**Finding a crystal with a given mean nearest-neighbour distance among crystals that contain selenium**

The question is which of 10 crystals that contain selenium has a mean nearest-neighbour distance of 2.36 Å, within 0.01 Å. The mean nearest-neighbour distance is calculated for one candidate at a time, with rev-vdW-DF2 in VASP.

The mean atomic mass of all candidates is already available. It is listed below.

| candidate | mean atomic mass (u) |
|---|---|
| CoPSe3 (R-3) | 65.36 |
| CrFeSe2 (P-4m2) | 66.45 |
| ZnSnSeS (R3m) | 73.78 |
| Pt4Te6SeS (Pm) | 138.08 |
| VPt2Se3S3 (P3m1) | 86.02 |
| In5BiSe9 (Cm) | 99.59 |
| Mo3Se4O5 (Amm2) | 56.98 |
| Hf2SeS3 (Imm2) | 88.69 |
| GaInSe2 (P-6m2) | 85.62 |
| Sn6Se11S (Cm) | 89.61 |

Among crystals that contain selenium, a higher mean atomic mass mostly goes with a larger mean nearest-neighbour distance. Earlier results show this. We use it to choose the next candidate.

1. The search begins with Hf2SeS3, which gives 2.55 Å.
2. This is above the target. A lower mean atomic mass should help. CrFeSe2 has a mean atomic mass of 66.45 u, and its result is 2.39 Å.
3. A straight line through the last two results puts the target at a mean atomic mass of about 62.28 u. Among the remaining candidates, CoPSe3 comes nearest, at 65.36 u. It gives 2.36 Å.

This is within the tolerance of the target. This crystal is the one we were looking for.